At which pressure does SnH20Se2C8Cl4 (P2_1/c) reach an effective electron mass of 1.90 mₑ, within 0.01 mₑ? This is determined by calculations with SG4 in VASP 6.6.1. Before the property calculations, each structure was relaxed with r2SCAN+D3(BJ). Runs exist for 0, 0.5, 1 and 2 GPa only. Other settings are not covered.

The search starts at 0 GPa, which gives 1.72 mₑ.

After the first run, at a boundary setting, the value fell short of the target. The search continues on the one remaining side with 0.5 GPa, which yields 1.74 mₑ.

The last step moved in the right direction but not far enough. The next run, at 1 GPa, gives 1.77 mₑ.

The previous step was too small. Going further, to 2 GPa, gives 1.90 mₑ.

This value meets the target within the tolerance, and the search is finished after four runs.

The following table lists every run described above, in order of execution.

| pressure (GPa) | electron mass (mₑ) |
|---|---|
| 0 | 1.72 |
| 0.5 | 1.74 |
| 1 | 1.77 |
| 2 | 1.90 |